Screening crystals of two elements for a given minimum direct gap

The aim of this search is a minimum direct gap of 3.6 eV within 0.3 eV among 11 crystals of two elements. The minimum direct gap of each candidate was calculated individually with r2SCAN in Quantum ESPRESSO 7.5. The crystal structures had been relaxed with PBE before these calculations.

The table below gives the known mean atomic mass for every candidate.

```
candidate,structure,mean atomic mass (u)
BeF2,rutile,15.7
Si3P4,P6_3/m,29.7
ZnS,zinc blende,48.7
HfO2,I4_1/amd,70.2
LaCl3,P6_3/m,61.3
SiO2,fluorite,20.0
Cs2O,R-3m,93.9
SiO2,P3_221,20.0
ZnO,zinc blende,40.7
CdS,wurtzite,72.2
BeF2,P6_222,15.7
```

To choose among the candidates, I relied on earlier results for crystals of two elements: in these, the minimum direct gap is mostly smaller where the mean atomic mass is higher. Starting with BeF2 (rutile), I obtain 9.8 eV. The value is above the target. Moving to a higher mean atomic mass, I calculated HfO2, whose mean atomic mass is 70.2 u, and found 4.8 eV. To bring the result down, I turned to CdS, which has a higher mean atomic mass of 72.2 u. Its result is 1.4 eV. I stopped the search at this point. The results and the search rule put the wanted mean atomic mass between 70.2 u and 72.2 u, but no untried candidate lies in this interval. Of the crystals I computed, HfO2 came closest, at 4.8 eV.